Using the share of S replaced by Cl to bring the lattice parameter a of HgS (zinc blende) to a chosen value

What we set out to find was the share of S replaced by Cl that brought the lattice parameter a of HgS (zinc blende) to 5.9298 Å within 0.0040 Å, using r2SCAN+SOC calculations in the unnamed plane-wave code. Only the settings 0, 3.7, 6.25 and 12.5 % are admissible for the calculations.

We started at 12.5 % and got 5.9817 Å.

That first run, at the outermost setting, gave a value that was too high. Nothing lay past it, so we went the other way to 3.7 %, and the result was 5.9290 Å.

That fell inside the tolerance, and we were done after two runs.